At what biaxial strain in the (0001) plane does the in-plane stress of HfSe2 (CdI2 type) come to -1.81 GPa, within 0.20 GPa? This is settled by calculations with SevenNet using SevenNet-0+D3(BJ). Only the settings -1.5, -0.75, +0.75 and +1.5 % are accessible to the calculations, which restricts the comparison to these points.

Starting at +0.75 %, one obtains 0.90 GPa. The result so far was too high, and since more stretching needs more tensile stress, the next run used -0.75 %, which gave -0.93 GPa.

Linear estimation from the two most recent results places the target near -1.47 %. The closest setting on offer is -1.5 %, where the result is -1.88 GPa. Since this meets the target of -1.81 GPa within the tolerance, the search ended here, having required three runs in all.